**Biaxial strain in the (001) plane as a route to a target volume per atom in BaSr2Sn3O6 (C2)**

This search looks for the biaxial strain in the (001) plane at which the volume per atom of BaSr2Sn3O6 (C2) equals 17.087 Å³, to within 0.050 Å³. All runs are done with r2SCAN in the unnamed plane-wave code. The available settings are -3.6, -2.4, -1.2 and 0 %, and no others can be run.

Starting at 0 %, the calculation gives 17.701 Å³. So far the result is too high. It is known that stretching a crystal usually gives it more volume. This points to −1.2 % as the next setting, which gives 17.395 Å³.

A straight line through the last two points crosses the target at about −2.4 %. Of the available settings, −2.4 % is nearest. It gives 17.090 Å³. This is within the tolerance. The search is complete.